## Share of In replaced by Ga as a control of the volume per atom in AlIn2Sb2As (F222)

The aim is the share of In replaced by Ga that brings the volume per atom of AlIn2Sb2As (F222) to 21.963 Å³ within 0.100 Å³. The calculations use r2SCAN in VASP 6.6.1. Calculations are available only at 0, 25, 50, 75 and 100 %.

The first run, at 25 %, gives 23.984 Å³. With the value too high and only one point available, the direction is unclear. A second run at 75 % gives 22.629 Å³.

Drawing a straight line through the last two results gives about 100 % for the target. At 100 %, the nearest setting available, the result is 21.927 Å³. This result lies within the tolerance, which ends the search after three runs.